Using PET-MAD-S 1.6 in UPET 0.3.1, I searched for the biaxial strain in the (010) plane at which the mean nearest-neighbour distance of Al4GaInN6 (Cm) equals 1.901 Å, within a tolerance of 0.001 Å. As it stands, we can compute results at -3, -2, -1 and 0 % and at no other settings.

A first run at 0 % gave a value of 1.909 Å. With the result too high, I relied on the fact that stretching a crystal usually moves its atoms apart. That points towards −2 %, which gave 1.893 Å.

The last two runs, joined by a straight line, suggest about −1.0 %. At −1 %, the nearest setting available, the result was 1.901 Å. With this result the target is met within the tolerance, after three runs.